Suppose we need Rh2S3 (R-3c) with a lattice parameter c of 15.605 Å, within 0.010 Å. Which pressure achieves this? Calculations with r2SCAN in GPAW 26.7.0 will tell. Calculations are available only at the following settings: 0, 1.5, 3 and 6 GPa.

We begin at 0 GPa and obtain 15.868 Å.

The value so far is too high. Because pressure usually shortens the lattice parameters, the next setting should lie on the side this indicates, so we try 1.5 GPa. It gives 15.798 Å.

The linear estimate from the last two runs is about 5.6 GPa. Taking the nearest setting, 6 GPa, we find 15.599 Å.

With this result inside the tolerance, the search ends after three runs.